At which biaxial strain in the (010) plane does the maximum zone-centre phonon frequency without LO shift of GaIn2Sb2As (Imm2) reach 202.3 cm⁻¹, within 0.9 cm⁻¹? We answered this with calculations using PBEsol in VASP. Calculations are available only at 0, +1.2, +2.4 and +3.6 %, so the answer is limited to these settings.

The search began at 0 %, where the value is 219.5 cm⁻¹. With the first run at an extreme setting giving too high a value, there was only one way to go, and +2.4 % was run next, giving 208.8 cm⁻¹.

From a straight line through the two latest points, the target should lie at about +3.9 %. The closest setting, +3.6 %, gives 202.4 cm⁻¹. With 202.4 cm⁻¹ at +3.6 %, the target of 202.3 cm⁻¹ is met, and the search ends after three runs.